## A target band gap among crystals of space group P6_3mc

One at a time, 11 crystals of space group P6_3mc are calculated with r2SCAN in the unnamed plane-wave code until one has a band gap of 2.72 eV, within 0.10 eV. The structures used here were relaxed in advance at the PBE level.

The table lists the mean atomic mass of each candidate, which is already known.

| candidate | mean atomic mass (u) |
|---|---|
| ScNbInC | 66.17 |
| WSiC2 | 58.99 |
| Li6MgO4 | 11.81 |
| ScGa2N3 | 37.74 |
| MgCu6O4 | 42.69 |
| YAuGe | 119.50 |
| MgAg6O4 | 66.87 |
| SiC | 20.05 |
| TiNbAlC | 44.94 |
| ZnS | 48.72 |
| Ga2InN3 | 49.38 |

In earlier results for crystals of space group P6_3mc, the band gap was mostly smaller where the mean atomic mass was higher. This rule, limited to crystals of space group P6_3mc, informs the selection.

The first candidate is ScNbInC, with a band gap of 0.00 eV. The result falls short. Choosing a lower mean atomic mass leads to SiC (20.05 u), which gives 2.14 eV. Below the target, so the search moves to a lower mean atomic mass. Li6MgO4, with 11.81 u, gives 5.01 eV. The search stops here without a result. The target was 2.72 eV. Going by the rule and the values gathered, the mean atomic mass should lie between 11.81 u and 20.05 u, yet no candidate still to be tried falls within those bounds. SiC came closest, at 2.14 eV.